This search looks for the share of Ga replaced by Sn that brings the lattice parameter b of AlGa2N3 (Imm2) to 9.5300 Å within 0.0090 Å. All runs use r2SCAN in the unnamed code. Runs are possible at 0, 5.56, 10 and 25 % only, so the answer has to be one of these settings.

The first run, at 10 %, gives 9.5546 Å.

A second run at 0 % is needed, because the value is too high and one point alone does not show the direction. It gives 9.4525 Å.

According to a straight line through the two latest runs, the target should be met near 7.6 %. The nearest setting, 5.56 %, gives 9.5114 Å.

None of the settings meets the tolerance. The results for 5.56 % and 10 %, which are neighbours, lie on either side of 9.5300 Å. Closest is 5.56 % with 9.5114 Å, and linear interpolation between the two places the target near 7.5 %.